**A chosen volume per atom for AlIn2SbAs2 (P3m1), reached by varying the biaxial strain in the (0001) plane**

At which biaxial strain in the (0001) plane does the volume per atom of AlIn2SbAs2 (P3m1) reach 28.0 Å³, within 0.1 Å³? Calculations with r2SCAN in VASP 6.6.1 should answer this. Only a fixed set of settings can be run here: -2.4, -1.6, -0.8 and 0 %.

We start at 0 % and get 28.7 Å³. So far the result is too high. We know that stretching a crystal usually gives it more volume. That points to −0.8 %, which gives 28.3 Å³. The linear estimate from the last two runs is about −1.40 %. The closest available setting is −1.6 %, and it gives 28.0 Å³. That is within the tolerance, so the search stops here.